Target maximum zone-centre phonon frequency without LO shift: a search through crystals of three elements

Target: a maximum zone-centre phonon frequency without LO shift of 736 cm⁻¹, within 20 cm⁻¹. Candidates: 10 crystals of three elements. Each is calculated in turn with GFN1-xTB in tblite 0.8.0. Known values of the mean nearest-neighbour distance from earlier calculations are listed for all candidates.

| candidate | structure | mean nearest-neighbour distance (Å) |
|---|---|---|
| Ga5In2As7 | R3m | 2.4814 |
| GaIn3P4 | P-4m2 | 2.5225 |
| Ag2ICl | R-3m | 2.9006 |
| ScGa3O6 | R3 | 1.8876 |
| Si4SnC5 | I-4 | 1.9301 |
| TiSi3C4 | Pmm2 | 1.7712 |
| Ti7MoN8 | P2/m | 2.0449 |
| Ti3SiC4 | P-43m | 1.9217 |
| Si5Sn2Pb | Cm | 2.4975 |
| In7As6P | R3m | 2.6196 |

Among crystals of three elements, a larger mean nearest-neighbour distance mostly goes with a lower maximum zone-centre phonon frequency without LO shift. Earlier results show this. The search uses it as a guide.

The first calculation is for GaIn3P4. The result is 360 cm⁻¹.

Too low. The next pick is Ti7MoN8, whose mean nearest-neighbour distance is smaller, at 2.0449 Å. It gives 439 cm⁻¹.

The result falls short. The search moves to a smaller mean nearest-neighbour distance. The candidate is TiSi3C4, at 1.7712 Å. The result is 1090 cm⁻¹.

Linear estimate: mean nearest-neighbour distance of about 1.9200 Å. Nearest remaining candidate: Ti3SiC4, at 1.9217 Å. Result: 738 cm⁻¹.

The condition is fulfilled by this crystal. No further candidates are examined.